The aim is to find, among 11 crystals of three elements, a crystal whose minimum direct gap is 2.706 eV to within 0.200 eV. Candidates are calculated one after another using PBEsol in VASP.

Earlier calculations provide the formation energy for every candidate, as given in the following table.

```json
[
  {"candidate": "Mg2GeO4 (spinel)", "formation energy (eV/atom)": -2.45},
  {"candidate": "LiInC (P6_3/mmc)", "formation energy (eV/atom)": 0.67},
  {"candidate": "CsKF2 (P4/mmm)", "formation energy (eV/atom)": -2.65},
  {"candidate": "In2PBr (Pmn2_1)", "formation energy (eV/atom)": -0.25},
  {"candidate": "Mg4CdO5 (I4/mmm)", "formation energy (eV/atom)": -2.40},
  {"candidate": "GaInO3 (R32)", "formation energy (eV/atom)": -1.77},
  {"candidate": "Tl3I2Br (P4/mmm)", "formation energy (eV/atom)": -0.77},
  {"candidate": "LiGaF4 (P-43m)", "formation energy (eV/atom)": -2.66},
  {"candidate": "Li4SnO4 (I4/m)", "formation energy (eV/atom)": -1.79},
  {"candidate": "La3LuO6 (Pm)", "formation energy (eV/atom)": -3.51},
  {"candidate": "Al2Se2S (Imm2)", "formation energy (eV/atom)": -0.88}
]
```

Among crystals of three elements, a higher formation energy has in earlier results mostly gone together with a smaller minimum direct gap. The search makes use of this tendency.

The first candidate is Al2Se2S, with a minimum direct gap of 2.090 eV. The value lies below the target. Moving to a lower formation energy, the next choice is GaInO3 (formation energy: −1.77 eV/atom), with the result 1.777 eV. Against expectation, GaInO3 gives a value further from the target. Formation energy evidently does not decide the outcome alone, and the search proceeds. Being too low, the last result points to a lower formation energy. Mg2GeO4, with −2.45 eV/atom, is calculated next and gives 3.232 eV. Drawing a straight line through the last two points gives a formation energy of approximately −2.20 eV/atom. Among the candidates not yet calculated, Mg4CdO5 (−2.40 eV/atom) is nearest, and it gives 2.799 eV. This crystal therefore meets the requirement, and the search concludes after four runs.